The aim was to find the biaxial strain in the (0001) plane at which the minimum direct gap of Al3GaO6 (R-3) reached 4.8 eV, within 0.1 eV. This was determined by calculations with PBE+D3(BJ) in VASP. Structural relaxation had been carried out earlier with a different method, PBE. The runs were restricted to the following settings: -1, 0, +1 and +2 %.

At 0 %, the starting point, the result was 4.6 eV. With the result too low and no direction yet known, the next run was placed at +1 %. It gave 4.3 eV. The straight line through the two most recent results crossed the target near -0.7 %. At -1 %, the nearest available setting, the result was 4.8 eV. The result lay within the tolerance around the target of 4.8 eV, so no further run was made.

A record of all runs, kept in the order in which they were made, follows.

| strain (%) | minimum direct gap (eV) |
|---|---|
| 0 | 4.6 |
| 1 | 4.3 |
| -1 | 4.8 |